The aim here is to find the biaxial strain in its plane at which BaSn2PbF8 (single layer) attains a film height of 6.479 Å, to within 0.010 Å. The answer comes from calculations with PET-MAD-S 1.6+D3(BJ), run in UPET 0.3.1. Within this study, a crystal can be computed at -1.5, 0, +1.5 and +3 % only.

The first run, at +1.5 %, gives 6.343 Å. Too low, then, though one run cannot tell which way to adjust. A second run at 0 % produces 6.407 Å.

On a linear estimate from the last two runs, the target lies near −1.7 %. The nearest setting on offer is −1.5 %, with a result of 6.477 Å. That is close enough to the target of 6.479 Å, so the search stops after three runs.